Matching a target ionisation energy within a set of sheets that contain sulfur

Target: an ionisation energy of 6.2 eV, within 0.1 eV, among 15 sheets that contain sulfur. Each candidate is calculated in turn with HSE06@PBE in GPAW. The geometries used here come from an earlier relaxation with PBE+D3(BJ).

Known band gap of the candidates, from previous calculations:

| candidate | form | band gap (eV) |
|---|---|---|
| Bi2Te2S | 3 layers | 0.69 |
| ZrHfSeS3 | single layer | 1.71 |
| PtS2 | single layer | 2.67 |
| ZrS2 | 2 layers | 2.00 |
| Zr3HfS8 | single layer | 2.08 |
| ReSeS | single layer | 1.91 |
| Bi2S2O | 2 layers | 0.88 |
| Hf2Se3S | 3 layers | 1.28 |
| Au2WS4 | 2 layers | 1.55 |
| WMo2Se4S2 | single layer | 2.18 |
| SiS2 | single layer | 4.39 |
| BiSbS2I2 | 2 layers | 2.29 |
| Bi4Te4SeS | 2 layers | 0.82 |
| ZrSeS | turned 180°, S over S | 1.44 |
| Sb4Se3S3 | 3 layers | 0.48 |

Among sheets that contain sulfur, a larger band gap has mostly gone with a higher ionisation energy in earlier results. The choice is guided by this.

The first candidate is ZrHfSeS3, with an ionisation energy of 6.5 eV. The value lies above the target. A smaller band gap is therefore sought, and Hf2Se3S, at 1.28 eV, gives 6.0 eV. A straight line through the last two points meets the target at a band gap of about 1.45 eV. ZrSeS is taken as nearest, at 1.44 eV, and gives 6.2 eV. With this, a crystal matching the target of 6.2 eV is identified. The search ends here.